## On the biaxial strain in the (0001) plane required for a specified mean nearest-neighbour distance in ZnBeTeSe (P3m1)

At which biaxial strain in the (0001) plane does the mean nearest-neighbour distance of ZnBeTeSe (P3m1) come to 2.3393 Å, within a tolerance of 0.0010 Å? Calculations with PBEsol, carried out in VASP, are used to answer this. Runs were possible at -1.5, -0.75, 0, +0.75 and +1.5 % only, and the discussion below is confined to these settings.

Beginning at 0 %, the first run returns 2.3324 Å.

At +0.75 %, the calculation gives 2.3391 Å. This setting was selected because the preceding value was too low and because stretching a crystal usually moves its atoms apart. This is sufficiently close to the target value of 2.3393 Å, and the search ends here.